This study seeks the share of Pt replaced by Ni that brings the distance to the site's neighbours of AgPt (WC type) to 2.8156 Å, within 0.0003 Å, by means of PBE calculations with VASP. Runs could be performed exclusively at 0, 5.56, 8.33 and 12.5 %, and no intermediate settings were considered.

At 0 %, the first result is 2.8563 Å.

A result that is too high at the outermost setting leaves only one direction open. The subsequent run therefore used 5.56 %, for which the value was 2.8203 Å.

Moving further in the same direction, a run at 8.33 % is performed, giving 2.8164 Å.

The change was in the correct direction yet insufficient. Continuing to 12.5 % yields 2.8156 Å.

This falls within the tolerance, and the search is accordingly concluded.